## Search for the strain along [111] under uniaxial stress that gives BaZrO3 (cubic perovskite) a target volume per atom

At which strain along [111] under uniaxial stress does BaZrO3 (cubic perovskite) have a volume per atom of 15.12 Å³? A deviation of up to 0.01 Å³ is accepted. The search uses PBE calculations run in VASP. Calculations can be performed at -1, -0.5, 0, +0.5 and +1 % and at no other setting.

The search starts at -0.5 %. The result is 15.17 Å³.
The last result was too high. It follows from physics that stretching a crystal usually gives it more volume. The search accordingly proceeds to -1 %. The run gives 15.13 Å³.
The tolerance is met. The search concludes with two runs in total.